For SnPbSe2 (R-3m), at which thickness of a film with (11-20) faces does the band gap come to 1.506 eV within 0.040 eV? This is settled by r2SCAN calculations in VASP. Only 4.3, 8.7, 13 and 17.3 Å are on offer as run settings.

At 17.3 Å the calculation returns 0.777 eV. Value too low on the first run, at the limit of the range. With only one side left to try, 13 Å is the obvious next step. It returns 0.921 eV. Going the right way, though not yet far enough. At 8.7 Å the result is 1.164 eV. The value moved towards the target without reaching it, so we go further, to 4.3 Å, and get 1.507 eV. This meets the target of 1.506 eV to within the tolerance, and the search ends.